Which of 10 crystals that contain carbon has a band gap of 2.358 eV, to within 0.200 eV? Calculations with HSE06@PBE in GPAW, one candidate at a time, answer this. The crystal structures were relaxed beforehand with PBE.

Below, each candidate is listed with its known mean atomic mass.

| candidate | structure | mean atomic mass (u) |
|---|---|---|
| K2CaC2O6 | R-3m | 22 |
| HfSi5C6 | P3m1 | 33 |
| BaCO3 | R3m | 39 |
| Si3SnC4 | R3m | 31 |
| GeC2O6 | C2 | 21 |
| Ca4TeCI2 | C2/m | 69 |
| HfC | zinc blende | 95 |
| BaC2 | I4/mmm | 54 |
| NaLiMgC2O6 | R3 | 16 |
| Ca2SiCO6 | R32 | 22 |

Earlier results for crystals that contain carbon show that those with a higher mean atomic mass mostly have a smaller band gap, which guides the choice.

A first calculation, for GeC2O6, yields a band gap of 6.188 eV. The result is too high. Choosing a higher mean atomic mass, we take Ca4TeCI2, whose mean atomic mass is 69 u, and get 1.782 eV. The linear estimate from the last two results is a mean atomic mass of about 63 u. The closest remaining candidate is BaC2, at 54 u, which gives 2.820 eV. Outcome: no match. The mean atomic mass being sought should lie between 54 u and 69 u, judging by the results and the rule behind the search, yet no untried candidate has a mean atomic mass in that interval. The best we managed was 2.820 eV, for BaC2.